This part of the data set asks at which strain along [001] under uniaxial stress the volume per atom of Hg2SeS (P-4m2) reaches 26.551 Å³, within 0.005 Å³. The answer comes from calculations with Stillinger-Weber in LAMMPS. Within this data set, results can only be looked up at -0.5, 0, +0.5 and +1 %.

A first run is made at +1 %. It gives 26.649 Å³. We know that stretching a crystal usually gives it more volume. With the value so far too high, the next run is placed at 0 %. It gives 26.583 Å³. A linear estimate from the last two runs gives about −0.48 %. The next run is therefore at −0.5 %, the nearest available setting, and the result is 26.550 Å³. Since this falls within the tolerance, the search is complete.

All runs from this section appear in the table that follows, listed in the order they were made.

```
strain (%),volume per atom (Å³)
1,26.649
0,26.583
-0.5,26.550
```